The biaxial strain in the (110) plane is varied for TiCdCu2S4 (I-42m). The aim is a mean nearest-neighbour distance of 2.301 Å, with a tolerance of 0.001 Å. The unnamed code computes each run with PBEsol. The available settings are -2.25, -1.5, -0.75 and 0 %. No others can be used.

First run: at 0 %, the value is 2.306 Å. The value so far is too high. We know that stretching a crystal usually moves its atoms apart. The next setting is therefore -1.5 %. It gives 2.296 Å. A linear estimate puts the target at about -0.75 %. The closest setting we can use is -0.75 %. This yields 2.301 Å. This matches the target of 2.301 Å within the tolerance. The search ends after three runs.